**Controlling the lattice parameter c of Ba2NbSnO6 (P4/mmm) by pressure**

For Ba2NbSnO6 (P4/mmm), we seek the pressure at which the lattice parameter c comes to 8.45 Å within 0.02 Å, using PBE calculations in VASP. Calculations are available only at 0, 5, 10 and 15 GPa, so the answer must be chosen from these settings.

In the first run, at 10 GPa, the value obtained is 8.20 Å. The value so far is too low. Since pressure usually shortens the lattice parameters, the next run uses 0 GPa, which gives 8.44 Å. The result is within the tolerance, which ends the search after two runs.